Tuning the volume per atom of AlGa2P3 (P3m1) by strain along [0001] under uniaxial stress

Here we look for the strain along [0001] under uniaxial stress at which the volume per atom of AlGa2P3 (P3m1) equals 19.97 Å³, within 0.02 Å³, based on LDA calculations in GPAW. Runs are available only at the following settings: -2, -1, 0, +1 and +2 %.

At 0 %, the starting point, the result is 20.08 Å³. The value so far is too high. Since stretching a crystal usually gives it more volume, the next setting to try is −1 %, and it gives 19.96 Å³.

This result is close enough to the target of 19.97 Å³, and the search stops after two runs. An interpolation between the runs puts the point of exactly 19.97 Å³ at about −0.92 %.